The task: find, among 10 crystals of space group Immm, a crystal whose minimum direct gap is 3.54 eV within 0.07 eV. We run LDA in GPAW, one candidate at a time. We used structures already relaxed with r2SCAN and did not relax them again.

Listed below is the known mean atomic mass for each of the candidates.

| candidate | mean atomic mass (u) |
|---|---|
| ZrTi3O8 | 30.2 |
| ScIn2N3 | 52.8 |
| ScGa2N3 | 37.7 |
| LiC | 9.5 |
| CuBiO2 | 76.1 |
| Pb3TeSe2 | 151.2 |
| Hf2TiO6 | 55.6 |
| Hf2SnO6 | 63.5 |
| ScAl2N3 | 23.5 |
| Hf3SnO8 | 65.2 |

We can use what is known for crystals of space group Immm. In earlier results, those with a higher mean atomic mass mostly had a smaller minimum direct gap, so that is how we pick. First up is ZrTi3O8, which gives 2.07 eV. Too low. We move to a lower mean atomic mass and take LiC, with 9.5 u, which gives 3.51 eV. That is close enough to 3.54 eV. This crystal is the answer, and the search took two runs.